At which share of N replaced by P does the shear modulus of YN (rock salt) reach 95.21 GPa, within 3.00 GPa? Calculations with PBE in Quantum ESPRESSO answer this. No setting other than 0, 25, 50, 75 and 100 % can be run.

At 0 %, the starting value is 121.04 GPa. Since the first run was already at an end of the range and came out too high, all remaining settings lie on one side. 25 % is next and gives 95.89 GPa. The result is within tolerance, which ends the search after two runs.